Which of 8 crystals that contain sulfur has a density of states near the Fermi level of 0.25 states/eV per atom, give or take 0.01 states/eV per atom? To answer this, we calculate the density of states near the Fermi level of one candidate after another, using WC in Quantum ESPRESSO 7.5. All calculations start from structures that were relaxed with r2SCAN in a previous step.

For each candidate we already know the mean atomic mass, as listed below.

| candidate | mean atomic mass (u) |
|---|---|
| ZnCuTeS (R3m) | 72.1 |
| ZnPbTeS (P4/mmm) | 108.1 |
| ZrS (NiAs type) | 61.6 |
| CdCu2S2 (I4/mmm) | 60.7 |
| NbS (WC type) | 62.5 |
| Na4SrCS (P-6m2) | 32.0 |
| SrCu4CS (P-6m2) | 55.1 |
| KTaS3 (cubic perovskite) | 63.2 |

Among crystals that contain sulfur, earlier results show that the density of states near the Fermi level is mostly higher when the mean atomic mass is higher, which gives us a sensible order in which to test the candidates.

The calculation for Na4SrCS, our first candidate, yields 0.22 states/eV per atom. The result lies below the target. Following the rule of thumb, we pick a crystal whose mean atomic mass is higher, namely CdCu2S2 (60.7 u), and obtain 0.40 states/eV per atom. Since we are above the target, the next candidate should have a lower mean atomic mass. We choose SrCu4CS, whose mean atomic mass is 55.1 u, and get 0.25 states/eV per atom. This matches the target of 0.25 states/eV per atom, so the search stops after three runs.